To find a crystal with an electron affinity of 2.7 eV (within 0.2 eV) among 17 films that contain oxygen, I ran r2SCAN calculations in the unnamed plane-wave code, one candidate after another.

Earlier calculations already give us the band gap for every candidate, listed here:

| candidate | crystal structure | film | band gap (eV) |
|---|---|---|---|
| MgZn3Cd2O6(10-10) | P31m | 5.1 Å | 1.786 |
| LuGaO3(001) | C2/m | 11.9 Å | 2.244 |
| CaMoO4(101) | I4_1/a | 9.5 Å | 4.102 |
| Ba2Cu2O3(100) | C2/m | 12.9 Å | 2.087 |
| Mg4ZnO5(010) | Immm | 6.3 Å | 3.284 |
| MgNiO3(0001) | R-3 | 18.0 Å | 1.149 |
| NaHO(010) | P2_1/m | 5.1 Å | 3.086 |
| BiVO4(100) | I4_1/amd | 11.0 Å | 2.785 |
| ThSeO(100) | P4/nmm | 8.0 Å | 2.164 |
| PbO2(010) | Pbcn | 8.9 Å | 0.576 |
| LiSbO3(11-20) | R-3 | 5.2 Å | 2.567 |
| SnPb3O6(11-20) | R-3 | 5.9 Å | 1.552 |
| HfO2(001) | P2_1/c | 10.6 Å | 4.711 |
| CaO2(010) | C2/c | 8.9 Å | 2.587 |
| TiO2(001) | P2_1/c | 7.5 Å | 3.315 |
| CuWO4(001) | P2/c | 10.0 Å | 0.921 |
| Zn2CuAs2O8(001) | P-1 | 12.6 Å | 1.669 |

Within films that contain oxygen, earlier results point to a smaller electron affinity for those with a larger band gap in most cases, so I used that as a guide.

The first candidate was Zn2CuAs2O8(001), with an electron affinity of 6.1 eV.

That is too high, so the next candidate had a larger band gap: TiO2(001), at 3.315 eV. It gave 4.7 eV.

Since the result is above the target, I picked HfO2(001), whose band gap is larger, at 4.711 eV. It came out at 2.8 eV.

This crystal fits the target, so no further candidates needed checking.